### Adjusting biaxial strain in the (111) plane to reach a chosen in-plane stress in MnNi3 (Cu3Au type)

The question addressed is which biaxial strain in the (111) plane gives MnNi3 (Cu3Au type) an in-plane stress of 4.5 GPa to within 0.5 GPa. The answer comes from a series of PBEsol calculations in VASP. Calculations are limited to a fixed set of settings, namely -1, -0.5, +0.5 and +1 %.

At +0.5 %, the starting point, the result is 2.2 GPa. The latest result is too low. The next setting is taken from the side indicated by the fact that more stretching needs more tensile stress, so the search proceeds to +1 %, where the value is 4.3 GPa. The result is within the tolerance, so the workflow accepts it and stops the search.